We are looking for a crystal with a minimum direct gap of 2.582 eV, within 0.070 eV, among 12 sheets that contain gallium. The minimum direct gap of each candidate is calculated with r2SCAN+D3(BJ) in the unnamed plane-wave code, one by one. From previous calculations, the candidates have these values of mean nearest-neighbour distance:

```
candidate             form  mean nearest-neighbour distance (Å)
GaIn3Se3S     single layer                               2.5219
Ga4In2SeS5        2 layers                               2.3894
GaBiTe3       single layer                               2.9138
GaTeCl            3 layers                               2.3314
GaInTeSe          2 layers                               2.6329
GaIn5Se6      single layer                               2.5928
Ga4SeS5       single layer                               2.2520
GaS               3 layers                               2.3260
GaInSe2           3 layers                               2.5125
Ga3In3Te4Se2  single layer                               2.6106
Al2GaTe3      single layer                               2.5743
Ga2TeSe           4 layers                               2.4960
```

Earlier results for sheets that contain gallium offer a useful guide: those with a larger mean nearest-neighbour distance mostly have a smaller minimum direct gap. First up is GaIn3Se3S, and its minimum direct gap is 2.171 eV. The result is below the target, so we turn to a crystal with a smaller mean nearest-neighbour distance, namely Ga4In2SeS5 (2.3894 Å), which gives 2.017 eV. So Ga4In2SeS5 went the wrong way. The rule of thumb does not always hold, and the mean nearest-neighbour distance is only part of the picture. Since the value falls short, we look for a smaller mean nearest-neighbour distance and choose Ga4SeS5, with 2.2520 Å. Its result is 2.632 eV. That matches the target of 2.582 eV, so this crystal is the one the search was after.